So, for MgSe (zinc blende), we're looking for the biaxial strain in the (001) plane where the density comes out at 3.296 g/cm³, within 0.006 g/cm³. Each run is a PBEsol calculation in GPAW. The runs available to us cover -3, -1.5, 0, +1.5 and +3 %, and nothing in between.

First we try 0 %, which gives 3.279 g/cm³. Here is the reasoning. The value is too low, and stretching a crystal usually lowers its density. Following that, we pick -1.5 % and get 3.311 g/cm³. That leaves us with no match. The neighbours -1.5 % and 0 % straddle 3.296 g/cm³ without either meeting the tolerance. Closest is -1.5 %, with 3.311 g/cm³. If we just draw a straight line between their results, it reaches 3.296 g/cm³ around -0.8 %.